## Which of the gallium-doped crystals has the maximum gap near the Fermi level we need

Here is the search for a maximum gap near the Fermi level of 4.77 eV, within 0.10 eV, among 11 gallium-doped crystals. The maximum gap near the Fermi level was calculated for one candidate at a time, with r2SCAN in the unnamed plane-wave code. From earlier calculations, the distance to the site's neighbours of each candidate is as follows:

| candidate | crystal structure | defect | mean distance to neighbours (Å) |
|---|---|---|---|
| YScSi2O7 | C2 | Ga-doped, cell of 33 atoms | 1.821 |
| SiGeSnN4 | P2_1/m | Ga-doped, cell of 28 atoms | 1.920 |
| Ba2ZrTiO6 | Amm2 | Ga-doped, cell of 40 atoms | 1.940 |
| Mg2Zn2SiGeS8 | C2/m | Ga-doped, cell of 56 atoms | 2.486 |
| SnSiO4 | Cmmm | Ga-doped, cell of 24 atoms | 1.974 |
| SiC | P6_3mc | Ga-doped, cell of 32 atoms | 1.994 |
| ZrTiP2Cl2 | – | Ga-doped, sheet, cell of 36 atoms | 2.996 |
| In6AsP5 | C222 | Ga-doped, cell of 24 atoms | 2.426 |
| InS | Pnnm | Ga-doped, cell of 32 atoms | 2.445 |
| In6As5P | P3m1 | Ga-doped, cell of 48 atoms | 2.478 |
| Si3SnC4 | P-43m | Ga-doped, cell of 64 atoms | 2.012 |

Within gallium-doped crystals, earlier results point to a smaller maximum gap near the Fermi level for those with a larger distance to the site's neighbours in most cases, so I used that as a guide. The search began with Ga-doped SiC, giving 2.31 eV. Being below the target, this pointed towards a smaller distance to the site's neighbours, so I took Ga-doped YScSi2O7 next, with a distance to the site's neighbours of 1.821 Å, and got 4.78 eV. So this is the crystal in question, and the search ended after two runs.